The aim was to find the pressure at which the minimum direct gap of GaN (wurtzite) reached 2.124 eV within 0.020 eV. This was determined from AM05 calculations in VASP 6.6.1. The grid of settings comprised 0, 3, 6, 9 and 12 GPa only.

A first calculation was made at 0 GPa and gave 2.015 eV.

Since the result from the extreme setting used first was too low, all remaining candidates lay on one side of it. The run with 3 GPa followed and yielded 2.119 eV.

The result met the target of 2.124 eV within the tolerance, so no further runs were made.